We look for the biaxial strain in the (100) plane that gives RbN3 (P4/mmm) a volume per atom of 19.29 Å³, within 0.08 Å³. Each run is an r2SCAN+D3(BJ) calculation in VASP. The available settings are -1.5, 0, +1.5 and +3 %. No other values can be used.

At 0 %, the first run gives 19.04 Å³. The value so far is too low. Since stretching a crystal usually gives it more volume, we move to +3 %. It gives 19.87 Å³.

A straight line through the last two points crosses the target near +0.9 %. The closest setting we can run is +1.5 %. It gives 19.44 Å³. The search ends without a match. The results for 0 % and +1.5 % enclose 19.29 Å³, but both miss the tolerance. We report +1.5 %, which gives 19.44 Å³. A straight line between the two points gives roughly +0.9 %.